# Searching among crystals that contain bismuth for a chosen density of states at the Fermi level

Goal: find which of 11 crystals that contain bismuth has a density of states at the Fermi level of 0.45 states/eV per atom, within 0.02 states/eV per atom. We calculate the density of states at the Fermi level one candidate at a time with PBE in the unnamed code.

We already have the mean atomic mass of each candidate, listed here:

| candidate | structure | mean atomic mass (u) |
|---|---|---|
| Pd2SnBi | P-6m2 | 135.1 |
| GaGeBiSe4 | I-4m2 | 95.3 |
| Pd2BiSb | P-6m2 | 135.9 |
| RhBi | NiAs type | 155.9 |
| Au3PtSn2Bi2 | P3m1 | 180.2 |
| BaMnPbBi | Imm2 | 152.1 |
| InGeBiSe4 | I-4m2 | 101.8 |
| NbBiSe4 | Cmmm | 103.0 |
| ScTiBi2O6 | I4/m | 60.7 |
| TiAlBi2O6 | P4/mmm | 58.9 |
| Pd2BiAs | P-6m2 | 124.2 |

For crystals that contain bismuth, earlier results link a higher mean atomic mass to a higher density of states at the Fermi level in most cases. That guides which candidate comes next.

1. Starting candidate InGeBiSe4. Result: 0.22 states/eV per atom.
2. Since the value is too low, we try RhBi, which has a higher mean atomic mass (155.9 u). Result: 0.69 states/eV per atom.
3. A straight line through the last two results puts the target at a mean atomic mass of about 128.3 u. Of the candidates left, Pd2BiAs comes nearest (124.2 u) and gives 0.45 states/eV per atom.

This crystal fits 0.45 states/eV per atom, so the search closes after three runs.